Worked exercise: searching crystals of space group P3m1 that contain selenium for a given Fermi velocity

Problem: which of 11 crystals of space group P3m1 that contain selenium has a Fermi velocity of 4.570 ×10⁵ m/s, within 0.090 ×10⁵ m/s? We calculate the Fermi velocity one candidate at a time, with LDA in VASP 6.6.1. Earlier calculations give the mean nearest-neighbour distance of each candidate. The table below lists these values.

```json
[
  {"candidate": "HfTeSe", "mean nearest-neighbour distance (Å)": 2.7024},
  {"candidate": "YCoTeSe", "mean nearest-neighbour distance (Å)": 2.5739},
  {"candidate": "ScCoTeSe", "mean nearest-neighbour distance (Å)": 2.5215},
  {"candidate": "PtSeS", "mean nearest-neighbour distance (Å)": 2.4335},
  {"candidate": "PtTeSe", "mean nearest-neighbour distance (Å)": 2.5898},
  {"candidate": "GaAuSe2", "mean nearest-neighbour distance (Å)": 2.4512},
  {"candidate": "LuCoTeSe", "mean nearest-neighbour distance (Å)": 2.5549},
  {"candidate": "PdTeSe", "mean nearest-neighbour distance (Å)": 2.5841},
  {"candidate": "CuSbSe2", "mean nearest-neighbour distance (Å)": 2.4451},
  {"candidate": "AlCoTeSe", "mean nearest-neighbour distance (Å)": 2.5068},
  {"candidate": "InCoTeSe", "mean nearest-neighbour distance (Å)": 2.5750}
]
```

Earlier results give us a guide for crystals of space group P3m1 that contain selenium. The mean nearest-neighbour distance and the Fermi velocity mostly rise together in them. So a larger mean nearest-neighbour distance points to a higher Fermi velocity. We start with YCoTeSe. The calculation gives 3.133 ×10⁵ m/s. We are below the target. We therefore move to a larger mean nearest-neighbour distance. The candidate PtTeSe has 2.5898 Å and gives 5.466 ×10⁵ m/s. The last result lies above the target. We pick InCoTeSe, since its mean nearest-neighbour distance of 2.5750 Å is smaller. Its result is 4.579 ×10⁵ m/s. This lies within the tolerance. The search therefore stops at this crystal.